For 11 films with (11-20) faces, the aim was to find one with an ionisation energy of 5.4 eV, within 0.1 eV. The ionisation energy was obtained one candidate at a time, with PBE+D3(BJ) in CP2K 2026.2. All structures used here had first been relaxed with PBEsol.

Earlier calculations have already provided the band gap of every candidate. These values are listed here:

| candidate | crystal structure | film | band gap (eV) |
|---|---|---|---|
| Al2Ga2InSb5(11-20) | R3m | 8.8 Å | 0.671 |
| Cd2AsCl(11-20) | R3m | 4.4 Å | 1.970 |
| ZnCdHgTe3(11-20) | P3m1 | 6.7 Å | 1.523 |
| GaAlN2(11-20) | P3m1 | 9.4 Å | 2.401 |
| Zn3TeSeS(11-20) | P3m1 | 4.0 Å | 2.768 |
| Al4InP5(11-20) | R3m | 3.9 Å | 2.250 |
| ZnSiCS(11-20) | R3m | 8.2 Å | 0.780 |
| GaAs(11-20) | wurtzite | 12.0 Å | 1.178 |
| AlGaInAs3(11-20) | P3m1 | 4.1 Å | 1.700 |
| CuCl(11-20) | wurtzite | 5.6 Å | 2.079 |
| Al2In3Sb4As(11-20) | R3m | 6.7 Å | 0.203 |

The candidates were chosen with the help of earlier results for films with (11-20) faces, in which a larger band gap mostly goes together with a higher ionisation energy.

A value of 4.9 eV was obtained for GaAs(11-20), the first candidate. To bring the result up, Cd2AsCl(11-20) was taken next, as its band gap of 1.970 eV is larger. It gave 5.5 eV. This crystal is therefore the one that was looked for, and the search was ended there.